This entry seeks, among 11 crystals of space group P4/mmm that contain oxygen, one with a density of 6.98 g/cm³, within 0.10 g/cm³. The density is calculated for one candidate at a time with PBE in VASP. Each candidate's mean atomic mass, known beforehand, is given in the following table.

```
candidate	mean atomic mass (u)
ZrHf3O8	62.9
Ba3MgP2O	73.5
Sr3Zr2NbO9	45.5
Ba2TiSnO6	53.7
Y2VCrO6	37.7
LaPb2BiO6	85.8
Ba2NbAlO6	49.1
IrWO6	59.0
BaZr3O6	50.7
Mn2ZnCdO4	44.0
Ca2ZrSnO6	38.6
```

The choice is guided by earlier results for crystals of space group P4/mmm that contain oxygen: those with a higher mean atomic mass mostly have a higher density.

For ZrHf3O8, the first candidate, the calculation gives 9.54 g/cm³. Since the result exceeds the target, Ca2ZrSnO6 follows, its mean atomic mass being lower at 38.6 u. The result is 4.64 g/cm³. Joining the two latest results by a straight line points to a mean atomic mass of roughly 50.2 u. BaZr3O6, with 50.7 u, is nearest among those left and yields 5.83 g/cm³. On a straight line through the previous two results, the target falls at a mean atomic mass of about 62.4 u. Next is IrWO6 (59.0 u), giving 7.10 g/cm³. Linear estimate: a mean atomic mass near 58.2 u. The closest remaining candidate is Ba2TiSnO6, at 53.7 u, with a result of 6.47 g/cm³. Search outcome: based on the results so far and the rule that guided the search, the wanted crystal should have a mean atomic mass between 53.7 u and 59.0 u. None of the untried candidates falls in that range. The closest result was that of IrWO6, at 7.10 g/cm³.